Among 12 point defects in crystals that contain germanium, we look for one that reaches a change in volume per atom of 4.1 %, within 0.2 %, calculating each candidate with MS2 in GPAW.

For each candidate, the distance to the site's neighbours is already known from earlier calculations:

| candidate | crystal structure | defect | mean distance to neighbours (Å) |
|---|---|---|---|
| SiGe3 | P3m1 | 16.7% As | 2.455 |
| BaHfGe2Cl | Cc | 25% Sn | 2.833 |
| SiGe7 | P3m1 | 14.3% Ga | 2.470 |
| PtGeO3 | Cc | 25% Ga | 2.019 |
| Si2GeSn | Pmm2 | 25% B, +1.5% biaxial strain in the (001) plane | 2.156 |
| TiGe2 | Fddd | 25% Ta | 2.776 |
| GeSn | zinc blende | 25% In | 2.622 |
| Si2GeC3 | P3m1 | Ga-doped, cell of 24 atoms | 2.059 |
| NiPdSiGe | Pmm2 | 25% Sn | 2.688 |
| Si3Ge4Sn | Amm2 | 25% Sb, +2.4% biaxial strain in the (001) plane | 2.665 |
| Ge | P6_3/mmc | 12.5% P | 2.392 |
| Si4Ge7Sn | P3m1 | 25% P | 2.482 |

Among point defects in crystals that contain germanium, a larger distance to the site's neighbours mostly goes with a larger change in volume per atom, as earlier results show. The search uses this to choose its candidates. A first calculation for Si3Ge4Sn with 25% Sb yields 3.3 %. This is too low, so the next candidate has a larger distance to the site's neighbours: TiGe2 with 25% Ta, with 2.776 Å. It gives 0.2 %. With TiGe2 with 25% Ta, the result departs from the target despite the rule of thumb, so the distance to the site's neighbours alone does not settle it. Since the value is too low, we choose BaHfGe2Cl with 25% Sn, with a larger distance to the site's neighbours of 2.833 Å. The calculation gives 4.0 %. With this result, the search has found the crystal it needs.